Crystals of space group R-3: selection by volume per atom

This search covers 12 crystals of space group R-3. The target is a volume per atom of 22.9 Å³, within 0.6 Å³, calculated with vdW-DF-cx in SIESTA for one candidate at a time.

Each candidate's mean atomic mass is known beforehand and given in the table.

| candidate | mean atomic mass (u) |
|---|---|
| TlMo6Se8 | 94 |
| LiMo6Se8 | 81 |
| LiPtF6 | 40 |
| CrCl3 | 40 |
| SbTe3H | 101 |
| LiAsF6 | 24 |
| Na2ReMoO6 | 42 |
| BaTiO3 | 47 |
| LiBi6Se8 | 126 |
| LiTaO3 | 47 |
| LiSbO3 | 35 |
| PTe3H | 83 |

For crystals of space group R-3, previous results indicate that the volume per atom is mostly larger where the mean atomic mass is higher. Candidates are chosen accordingly.

1. The calculation for SbTe3H, the first candidate, gives a volume per atom of 26.1 Å³.
2. This is too high, so a crystal with a lower mean atomic mass is taken next: PTe3H, whose mean atomic mass is 83 u. It gives 22.6 Å³.

This lies within the tolerance of the target, and the crystal is the one looked for. The search ends after two runs.